Which biaxial strain in the (001) plane gives AlGaSe2 (I4/mcm) the density we want?

For AlGaSe2 (I4/mcm), the aim is a density of 4.309 g/cm³, within 0.007 g/cm³. The question is what biaxial strain in the (001) plane gets there, and PET-MAD-S 1.6 calculations in UPET answer it. The calculations can only be run at a fixed set of settings: 0, +0.5, +1 and +1.5 %.

Starting at 0 %, the calculation gives 4.392 g/cm³. The result so far is too high, and physics points the way: stretching a crystal usually lowers its density. Moving accordingly to +1 % gives 4.325 g/cm³. Closer, but not close enough. Pushing on to +1.5 % gives 4.291 g/cm³. Here the search comes up empty. Results for the neighbouring settings +1 % and +1.5 % enclose the target of 4.309 g/cm³, but both miss the tolerance. Closest is +1 %, at 4.325 g/cm³, and a straight line between the two results meets the target near +1.24 %.